# Finding the biaxial strain in the (10-10) plane that gives Si3N4 (P6_3/m) its target minimum direct gap

At which biaxial strain in the (10-10) plane does the minimum direct gap of Si3N4 (P6_3/m) hit 6.116 eV, within 0.030 eV? We find out by running HSE06@PBE calculations in GPAW 26.7.0. The crystal structures had been relaxed beforehand with PBE. Keep in mind that the calculations can only be done at -2, -1, 0, +1 and +2 %.

Our first run is at +2 %. It comes out at 5.675 eV. The starting run used an end-of-range setting, and the result undershot. Only one side is left to try, so 0 % comes next, with a result of 5.961 eV. A linear estimate from the last two points puts the target near −1.1 %, so we run the closest setting, −1 %, and get 6.101 eV. That is inside the tolerance, so the search stops here after three runs.